# Finding a target Young's modulus among crystals that contain selenium

Search among 10 crystals that contain selenium for a Young's modulus of 66.52 GPa, within 1.00 GPa. Each Young's modulus is calculated separately, with Stillinger-Weber in LAMMPS.

Below is the mean nearest-neighbour distance for each candidate, taken from earlier calculations.

| candidate | structure | mean nearest-neighbour distance (Å) |
|---|---|---|
| Zn5TeSe3S | Imm2 | 2.4574 |
| CdHg2Se3 | Cmc2_1 | 2.6249 |
| Hg5Te2Se2S | Imm2 | 2.6471 |
| Zn6Se5S | P3m1 | 2.4264 |
| Cd3Hg3TeSe2S3 | P31m | 2.5683 |
| Zn2Cd3Se3S2 | Cm | 2.4535 |
| Hg4Se3S | Pm | 2.5856 |
| Cd3HgSeS3 | Pm | 2.5365 |
| Cd6SeS5 | P31m | 2.5330 |
| Cd4HgSe5 | Cm | 2.6205 |

Earlier data on crystals that contain selenium help here. Those with a larger mean nearest-neighbour distance tend to have a lower Young's modulus. So the mean nearest-neighbour distance points to the next candidate. First candidate: CdHg2Se3, giving 58.97 GPa. The value falls short. The choice moves to a smaller mean nearest-neighbour distance: Hg4Se3S, at 2.5856 Å. It gives 53.59 GPa. For Hg4Se3S the value went the wrong way. The rule of thumb failed here. The mean nearest-neighbour distance is not the only factor. The search continues. Since the result is too low, the next candidate has a smaller mean nearest-neighbour distance. This is Cd6SeS5, with 2.5330 Å. Its result: 97.56 GPa. The last two results define a straight line. It meets the target near a mean nearest-neighbour distance of 2.5701 Å. Closest left: Cd3Hg3TeSe2S3, at 2.5683 Å, giving 67.13 GPa. The tolerance is met, so this is the crystal we wanted.